At which biaxial strain in the (0001) plane does LaBr3 (P6_3/m) reach a band gap of 3.22 eV, within 0.01 eV? We answer that by running PBEsol calculations in VASP 6.6.1. Keep in mind that the choices are -2.4, -1.2, 0, +1.2 and +2.4 %. We can't do a run at any other setting.

At -1.2 %, the result is 3.25 eV.

That's too high, and from one run we can't tell which way to go, so we try 0 %. It gives 3.22 eV.

That lands inside the tolerance around the target of 3.22 eV, so we stop.